We searched for the pressure that brings the volume per atom of TiNiGe (half-Heusler) to 14.1 Å³ within 0.1 Å³, using AM05 in SIESTA 5.4.2. No setting other than 0, 3, 6 and 12 GPa can be run.

The first run, at 0 GPa, gives 14.5 Å³.
Because pressure lowers the volume per atom, a result that is too high points to 6 GPa. That run gives 14.0 Å³.
The result is within tolerance, which ends the search after two runs.